Calculations with r2SCAN in VASP locate the pressure that brings the volume per atom of HfTiNb2O8 (Pm) to 11.29 Å³, within 0.02 Å³. Values exist only at 0, 2, 4 and 8 GPa, with no intermediate settings.

Run one, at 0 GPa, gives 11.65 Å³. It is known that pressure lowers the volume per atom. As the value obtained so far is too high, 2 GPa is chosen next and yields 11.55 Å³.

A straight line through the last two runs reaches the target at about 7.2 GPa, and the nearest available setting, 8 GPa, gives 11.29 Å³. As this lies within the tolerance, no further runs are needed. The search took three runs.